Biaxial strain in its plane required for a target maximum zone-centre phonon frequency without LO shift in Sn2SeS3 (single layer)

For Sn2SeS3 (single layer), runs with PET-OMat-S in UPET 0.3.1 were used to locate the biaxial strain in its plane that gives a maximum zone-centre phonon frequency without LO shift of 326.2 cm⁻¹ ± 1.0 cm⁻¹. Calculations are available only at the following settings: 0, +0.75, +1.5 and +3 %.

A first calculation at +3 % gives 309.5 cm⁻¹. A value that is too low at the outermost setting leaves only one direction open. This was the outcome of the first run, and the search continued with +0.75 %, which gave 326.5 cm⁻¹. The search therefore ends, having required two runs in total.